Among 9 crystals of the NiAs type that contain tin, I looked for one with a lattice parameter a of 3.9024 Å, within 0.0200 Å, calculating the lattice parameter a with r2SCAN in the unnamed plane-wave code for one candidate at a time. For all candidates the mean atomic mass was already available, as follows:

| candidate | mean atomic mass (u) |
|---|---|
| AlSn | 72.8 |
| AuSn | 157.8 |
| SiSn | 73.4 |
| IrSn | 155.5 |
| GeSn | 95.7 |
| NiSn | 88.7 |
| SnPb | 163.0 |
| PdSn | 112.6 |
| PtSn | 156.9 |

In earlier results for crystals of the NiAs type that contain tin, the mean atomic masses and lattice parameters a mostly rise together, a higher mean atomic mass going with a larger lattice parameter a. I used this when choosing among the candidates. For AuSn, the first candidate, the result was 4.3575 Å. This value is too high. A lower mean atomic mass was called for, so I chose NiSn, at 88.7 u, which gave 3.9461 Å. From a linear estimate through the last two results, a mean atomic mass of about 81.4 u would be needed. The nearest candidate left was SiSn, at 73.4 u, giving 3.8745 Å. I regret that the search ended without finding a crystal that meets the requirement. By the rule that guided it and by the results obtained, the mean atomic mass of the wanted crystal should fall between 73.4 u and 88.7 u. No untried candidate lies in that interval. Of all the crystals computed, SiSn came closest, with 3.8745 Å.